Crystals of space group I4_1/amd screened for a target band gap

This search covers 12 crystals of space group I4_1/amd. The goal is a band gap of 1.9 eV, within 0.2 eV. Candidates are calculated one at a time with AM05 in SIESTA 5.4.2. Earlier calculations give the volume per atom of every candidate. These values are listed below.

\begin{tabular}{lr}
\hline
candidate & volume per atom (Å³) \\
\hline
ScPO4 & 10.484 \\
SiO2 & 8.712 \\
NaBiTe2 & 32.371 \\
LiInO2 & 11.227 \\
TaBO4 & 8.846 \\
ZrHfC2 & 12.479 \\
HfO2 & 13.900 \\
Si & 14.958 \\
TaGaO4 & 11.092 \\
LuPO4 & 11.456 \\
Ti2N & 12.372 \\
HfNbC2 & 11.576 \\
\hline
\end{tabular}

We know something about crystals of space group I4_1/amd from earlier results. When their volume per atom rises, their band gap mostly falls. So a candidate with a larger volume per atom likely has a smaller band gap.

We start with TaGaO4. The result is 3.6 eV.

We are above the target. Next is Si, with a larger volume per atom of 14.958 Å³. Its result is 0.0 eV.

A linear estimate from the last two results points to a volume per atom near 12.918 Å³. The closest remaining candidate is ZrHfC2 (12.479 Å³). The result is 0.0 eV.

Too low. We move to a smaller volume per atom and choose LiInO2 (11.227 Å³). The result is 1.9 eV.

This crystal meets the tolerance. The search ends after four runs.